The task is to find, among 9 crystals of space group Cm, one with a minimum optical phonon frequency of 37.9 cm⁻¹, to within 3.0 cm⁻¹. Each candidate needs its own SevenNet-l3i5 calculation in SevenNet 0.13.0.

The table below lists the mean atomic mass of every candidate, which is already known.

| candidate | mean atomic mass (u) |
|---|---|
| Al5CuPt | 56.2 |
| TaNb2CO2 | 68.5 |
| MgCuO2 | 30.0 |
| Y3Sc2InN6 | 46.3 |
| TaNbAl2O8 | 38.0 |
| Si7Ge3Pb2 | 69.1 |
| CuAgGeTe3 | 104.5 |
| Al4InSb5 | 83.2 |
| ZrTa2CN2 | 82.2 |

Among crystals of space group Cm, those with a higher mean atomic mass mostly have a lower minimum optical phonon frequency in earlier results, and this guides our choice.

1. For TaNbAl2O8, the first candidate, you obtain 99.7 cm⁻¹.
2. The result lies above the target. You move to a higher mean atomic mass and pick ZrTa2CN2 (82.2 u), which yields 94.9 cm⁻¹.
3. The value is too high. Next is CuAgGeTe3, whose mean atomic mass of 104.5 u is higher, and the result is 29.5 cm⁻¹.
4. To raise the value, you take Al4InSb5, with a lower mean atomic mass (83.2 u), and obtain 37.2 cm⁻¹.

That matches the target of 37.9 cm⁻¹, and the search ends after four runs.